The aim is the pressure at which NaTaN2 (R-3m) has a volume per atom of 11.801 Å³ (tolerance 0.040 Å³). Runs were done with MACE-MPA-0 in MACE. There are no runs outside 0, 2.5, 5, 7.5 and 10 GPa, so intermediate settings cannot be checked.

At 7.5 GPa the result is 11.661 Å³. The value so far is too low. Since pressure lowers the volume per atom, the next setting to try is 5 GPa, which gives 11.878 Å³. Between 5 GPa and 7.5 GPa there is no other available setting, and the target, 11.801 Å³, lies between their results without either one being within the tolerance. 5 GPa comes closest with 11.878 Å³. Interpolating linearly gives roughly 5.9 GPa for the target.